**Screening crystals of space group R3m for Fermi velocity**

Problem: find one of 9 crystals of space group R3m with a Fermi velocity of 6.662 ×10⁵ m/s, allowing 0.100 ×10⁵ m/s. Calculations use PBEsol in VASP, one candidate at a time. The candidates and their known mean atomic masses:

<table>
<tr><th>candidate</th><th>mean atomic mass (u)</th></tr>
<tr><td>ZnCoTe2</td><td>95</td></tr>
<tr><td>AuBiTe2</td><td>165</td></tr>
<tr><td>MnCoN2</td><td>35</td></tr>
<tr><td>ZnIrP2</td><td>80</td></tr>
<tr><td>ZnHgTeSe</td><td>118</td></tr>
<tr><td>ZnRuP2</td><td>57</td></tr>
<tr><td>CdHgTeSe</td><td>130</td></tr>
<tr><td>ZnFeTe2</td><td>94</td></tr>
<tr><td>WMoSi</td><td>103</td></tr>
</table>

For crystals of space group R3m, earlier results indicate that the Fermi velocity is mostly higher where the mean atomic mass is higher. The choice of candidates follows this trend.

For CdHgTeSe, the first candidate, the calculation gives 5.353 ×10⁵ m/s. The result falls short of the target. We therefore choose AuBiTe2, whose mean atomic mass is higher (165 u), and obtain 6.659 ×10⁵ m/s. The search therefore ends with this crystal.